The question considered here is which of 11 crystals of three elements reaches a band gap of 2.9 eV to within 0.3 eV. Calculations in Quantum ESPRESSO with r2SCAN address it, candidate by candidate. Structural relaxation had been carried out beforehand with PBE, and the resulting structures were used without further change. Values of the mean atomic mass, available beforehand for every candidate, are collected in the table below.

```
candidate                   mean atomic mass (u)
BaCa2F6 (Immm)                             36.83
CsHgCl3 (cubic perovskite)                 87.97
NaCoO2 (R-3m)                              28.48
SrClF (P4/nmm)                             47.36
Fe2CoNi (P4/mmm)                           57.33
Li2AgF3 (P-3m1)                            29.79
MnCdS2 (Cm)                                57.87
Fe2Ni3Pt3 (Cmmm)                          109.13
LiMgN (half-Heusler)                       15.08
TaNbSi2 (Cmmm)                             82.51
Li6HgCl8 (Fm-3m)                           35.06
```

In selecting candidates, use is made of the observation, based on earlier results for crystals of three elements, that a higher mean atomic mass is mostly associated with a smaller band gap.

1. The search begins with Fe2CoNi, for which the calculation gives 0.0 eV.
2. Since the result falls short of the target, the next candidate is chosen with a lower mean atomic mass. This is NaCoO2, with a mean atomic mass of 28.48 u, and its calculation yields 1.3 eV.
3. The result is below the target, which points to a crystal with a lower mean atomic mass. For LiMgN, with a mean atomic mass of 15.08 u, the value obtained is 2.8 eV.

As this value is within the tolerance of the target, the search is concluded, and this crystal is the one sought.